This entry searches 14 indium-doped crystals for one whose change in volume per atom is 1.50 % to within 0.10 %. Candidates are calculated one after another with r2SCAN, using the unnamed plane-wave code. Earlier calculations give the distance to the site's neighbours of each candidate, as listed in the table below.

| candidate | crystal structure | defect | mean distance to neighbours (Å) |
|---|---|---|---|
| Cs2TeCl6 | Fm-3m | In-doped, cell of 36 atoms | 2.538 |
| PbSe2 | I4/mcm | In-doped, cell of 24 atoms | 3.163 |
| Ta2VO6 | P4_2/mnm | In-doped, cell of 36 atoms | 2.153 |
| AlGaBAs3 | P3m1 | In-doped, cell of 54 atoms | 2.540 |
| Cu3Sn | P6_3/mmc | In-doped, cell of 24 atoms | 2.743 |
| LaAlO3 | R-3c | In-doped, cell of 40 atoms | 2.086 |
| SiSn5 | P-3m1 | In-doped, cell of 36 atoms | 2.733 |
| SiGe3 | P2/m | In-doped, cell of 32 atoms | 2.565 |
| ThCoSn | P-62m | In-doped, cell of 27 atoms | 3.101 |
| Al5Mo | P6_322 | In-doped, cell of 36 atoms | 2.836 |
| BiFeO3 | R3c | In-doped, cell of 40 atoms | 2.151 |
| MgAg2SnTe4 | I-42m | In-doped, cell of 40 atoms | 2.847 |
| AlCuHg2S4 | I-4 | In-doped, cell of 40 atoms | 2.538 |
| TiAl | P4/mmm | In-doped, cell of 32 atoms | 2.898 |

Among indium-doped crystals, a larger distance to the site's neighbours has generally gone together with a smaller change in volume per atom in earlier results, which helps to decide which candidate to try.

The first candidate is In-doped LaAlO3, with a calculated change in volume per atom of 3.87 %.

As the result is too high, the search moves to a larger distance to the site's neighbours and takes In-doped SiSn5 (2.733 Å), which comes out at −0.28 %.

Since the result lies below the target, the next candidate should have a smaller distance to the site's neighbours. The crystal In-doped Ta2VO6, with 2.153 Å, gives 1.50 %.

The result lies within the allowed deviation from the target, and this crystal ends the search.